Goal: an in-plane stress of 4.59 GPa for ZrHfWMo3 (R3m), within 0.90 GPa, by varying the biaxial strain in the (0001) plane. All runs use PET-OMat-S in UPET. Each run must use one of the following settings: -3, -1.5, +1.5 and +3 %.

Run 1 at −3 %: −9.76 GPa. With the value too low, the search moves toward +1.5 % because more stretching needs more tensile stress. That run gives 4.21 GPa. With this result inside the tolerance, the search for 4.59 GPa is complete.